## Looking among crystals that contain tin for one with the wanted effective electron mass

The task is to pick out, from 11 crystals that contain tin, a crystal whose effective electron mass is 0.139 mₑ within 0.020 mₑ. Each candidate is calculated in turn with revTPSS, using VASP. The relaxation of the structures was done separately, with PBE, before these calculations.

The table below lists the minimum direct gap for each candidate, taken from earlier calculations.

```
candidate   structure  minimum direct gap (eV)
Mg2SiSnN4          C2                     2.14
Sn4SeS7           R3m                     1.08
ZnSn2O5          Cmcm                     1.10
Ga2Cd3SnO8         Cm                     0.41
Ti2SnPb3O9       Pmm2                     1.94
Si3SnO8          Cmmm                     3.23
CaSnSe2          R-3m                     1.04
Li2SnTeO6          R3                     2.01
Ge5SnN8           I-4                     1.12
SiGe2Sn3N8         Pm                     0.89
Sn3PO4F3           R3                     4.13
```

For crystals that contain tin, earlier results suggest that the minimum direct gap and the effective electron mass mostly rise together: a larger minimum direct gap tends to mean a larger effective electron mass. I chose the candidates with this in mind. The first candidate was Sn4SeS7, with an effective electron mass of 0.430 mₑ. The value is too high, so the next choice was Ga2Cd3SnO8, whose minimum direct gap is smaller at 0.41 eV. It came out at 0.126 mₑ. That matches the target of 0.139 mₑ within the tolerance, so this is the crystal I was looking for. It took two runs to find it.